We now use UPET and PET-MAD-S 1.6 to find out at what strain along [0001] under uniaxial stress the volume per atom of CoPtO2 (R-3m) comes to 10.33 Å³, allowing a tolerance of 0.01 Å³. We are limited to a fixed set of settings here, namely 0, +0.75, +1.5 and +2.25 %, so no other values can be chosen.

We begin at 0 %, which gives 10.21 Å³. So far the value is too low. Since stretching a crystal usually gives it more volume, the next setting to try is +0.75 %, which gives 10.25 Å³. If we draw a straight line through the last two results, it meets the target at roughly +2.25 %. We therefore run at +2.25 %, the closest available setting, and get 10.33 Å³. This is within the tolerance, so the search ends here.